The aim was to find the strain along a shortest lattice vector under uniaxial stress that brings the film height of SnSb2Te2Se2 (single layer) to 11.09 Å, within a tolerance of 0.01 Å, on the basis of r2SCAN calculations carried out in VASP 6.6.1. Runs can be carried out only at 0, +0.8, +1.6 and +3.2 %, with no intermediate settings.

The search starts at 0 % with a result of 11.15 Å.

With the first run placed at one end of the range of settings and its result too high, all remaining candidates lie on a single side. Among them, +0.8 % comes next, and it gives 11.09 Å.

Since this is within the tolerance, the search is complete after two runs.